Maximum zone-centre phonon frequency without LO shift screening across crystals that contain magnesium

Target: maximum zone-centre phonon frequency without LO shift equal to 136 cm⁻¹ within 20 cm⁻¹, among 12 crystals that contain magnesium. Method PBEsol, code VASP 6.6.1, one candidate per run. For reference, here is the volume per atom of every candidate, taken from earlier calculations:

| candidate | structure | volume per atom (Å³) |
|---|---|---|
| Mg2TeSe | P3m1 | 29.59 |
| MgTi2ZnO6 | C2/c | 12.22 |
| KMg2InS4 | I-42m | 24.54 |
| MgMoN2 | P6_3/mmc | 9.56 |
| Mg2Ag2CS | P4mm | 17.40 |
| Mg2Zn3TeS4 | R3m | 22.23 |
| Mg6SeS5 | P3m1 | 23.11 |
| Mg4GeSnO8 | P2/m | 10.45 |
| MgTiSb2S6 | R3 | 21.56 |
| NaMg4As2P | P4/mmm | 23.11 |
| MgInSb | half-Heusler | 28.72 |
| Mg4GeBr4 | P-43m | 29.02 |

Previous results for crystals that contain magnesium say that a larger volume per atom mostly means a lower maximum zone-centre phonon frequency without LO shift, at least within this group. The search relies on that. Starting with MgTiSb2S6, the maximum zone-centre phonon frequency without LO shift comes out as 339 cm⁻¹. Above target, so the next candidate has a larger volume per atom: MgInSb at 28.72 Å³. It gives 146 cm⁻¹. This crystal meets the target within the tolerance. Total: two runs.